## A search among crystals of four elements for a chosen volume per atom

In this section I look among 9 crystals of four elements for one whose volume per atom is 21.54 Å³, to within 0.20 Å³. Each candidate was calculated in turn with WC, using SIESTA.

The candidates and their known mean atomic masses are as follows.

| candidate | mean atomic mass (u) |
|---|---|
| Al2GaAsP2 (Imm2) | 43.4 |
| SnPbSeS (Pmm2) | 109.2 |
| Ge4SnTe4S (R3m) | 95.2 |
| Zn3HgSe2S2 (Amm2) | 77.3 |
| GaIn4AsP4 (R3m) | 72.8 |
| MgCdSi2As4 (I-4) | 61.6 |
| Rb2AgSbI6 (P4/mmm) | 116.2 |
| Zr2HfTiO8 (Cm) | 44.7 |
| K2HBrO (P2_1/m) | 35.0 |

My choice is guided by earlier results for crystals of four elements, in which those with a higher mean atomic mass mostly also show a larger volume per atom.

For MgCdSi2As4, the first candidate, I obtain 23.99 Å³. The result is above the target. Moving to a lower mean atomic mass, I took Al2GaAsP2, at 43.4 u, which gives 21.45 Å³. This is the crystal I was looking for, so the search ends here, after two runs.